**Formation energy across crystals of space group P3m1 that contain selenium: finding a crystal with a set value**

Problem: which of 12 crystals of space group P3m1 that contain selenium has a formation energy of -0.265 eV/atom, within 0.040 eV/atom? The formation energy is calculated for one candidate at a time with rev-vdW-DF2 in Quantum ESPRESSO. Already available for each candidate is its mean atomic mass, as listed here.

```
candidate   mean atomic mass (u)
Hf4Te2SeS5                   101
Re2TeSe3                     123
Pt4Se5S3                     106
TiSn2Se3S3                    69
In4Se3S                       91
TaW3SeS7                      86
PtWSe4                       116
Cu2SnPbSe5                    94
Ti4TeSe4S3                    61
Re2Te2SeS                    123
ZrPtSe2S2                     85
HfTaNbSe6                    103
```

For crystals of space group P3m1 that contain selenium, a higher mean atomic mass mostly goes with a higher formation energy, as earlier results show. We use this to choose.

The first candidate is In4Se3S, whose formation energy comes out as -0.515 eV/atom.

Too low, then. Next is HfTaNbSe6, whose mean atomic mass of 103 u is higher, and it yields -0.969 eV/atom.

Here the rule of thumb fails: HfTaNbSe6 lies further from the target, so more than mean atomic mass matters. The search proceeds. As the value falls short of the target, the next candidate should have a higher mean atomic mass. This is Re2TeSe3, at 123 u, which gives -0.003 eV/atom.

Next, a linear estimate gives a mean atomic mass of about 118 u, and PtWSe4, with 116 u, is the closest candidate left. It gives -0.264 eV/atom.

With this crystal the search ends after four runs.